Adjusting pressure to set the change in volume per atom of Hf3Ti3C4 (P3m1)

This search determines the pressure that brings the change in volume per atom of Hf3Ti3C4 (P3m1) to −2.61 %, within 0.30 %. Calculations use r2SCAN and are performed in GPAW. Runs are available only at the following settings: 4, 8, 12 and 16 GPa.

At 16 GPa, the calculated value is −8.72 %. The first run used a setting at one end of the available range and gave a value below the target. Only settings on one side remain. The next run uses 8 GPa and gives −4.82 %. From a linear estimate the target lies at about 3.5 GPa. At 4 GPa, the nearest available setting, the value is −2.56 %. This value lies within the tolerance around the target of −2.61 %, so the search stops here.